**Picking a crystal by transverse speed of sound among crystals of space group P-62m that contain phosphorus**

Among 8 crystals of space group P-62m that contain phosphorus, I looked for one with a transverse speed of sound of 2.79 km/s, give or take 0.04 km/s. Each candidate was calculated separately with PBEsol in VASP.

From earlier calculations we already know the volume per atom of every candidate:

| candidate | volume per atom (Å³) |
|---|---|
| CaCuP | 16.84 |
| CaLiP | 18.87 |
| LiRuP | 12.36 |
| NaCaP | 22.23 |
| SrP | 27.52 |
| NaSrP | 24.75 |
| BaNaP | 27.79 |
| Ca3Ag3As2P | 20.15 |

The earlier results for crystals of space group P-62m that contain phosphorus point to a trend: a larger volume per atom mostly goes along with a lower transverse speed of sound. That's what guides the choice here.

1. BaNaP comes first, at 2.50 km/s.
2. Too low means going to a smaller volume per atom. For NaSrP (volume per atom 24.75 Å³) the result is 3.11 km/s.
3. Drawing a straight line through the previous two points, the target should be near a volume per atom of 26.34 Å³. The nearest remaining candidate is SrP, at 27.52 Å³, which gives 2.81 km/s.

SrP meets the target with 2.81 km/s, against 2.79 km/s, after three runs.